In search of the right shear strain between [1-100] and [0001]: the mean nearest-neighbour distance of Y2ScInN4 (R3m)

Calculations with PBEsol, performed in VASP, are used to locate the shear strain between [1-100] and [0001] at which Y2ScInN4 (R3m) has a mean nearest-neighbour distance of 2.323 Å, within 0.001 Å. Calculations are available only at the following settings: 0, +0.75, +1.5 and +2.25 %.

An initial run is made at 0 %, and it gives 2.334 Å. With the extreme setting of the first run giving too high a result, every remaining candidate lay on a single side of it. Of these, +0.75 % was tried next, and the calculation returned 2.330 Å. Drawing a straight line through the last two points places the target near +2.06 %. The run is made at +2.25 %, the nearest possible setting, and returns 2.323 Å. This meets the target within the tolerance, and three runs were needed in all.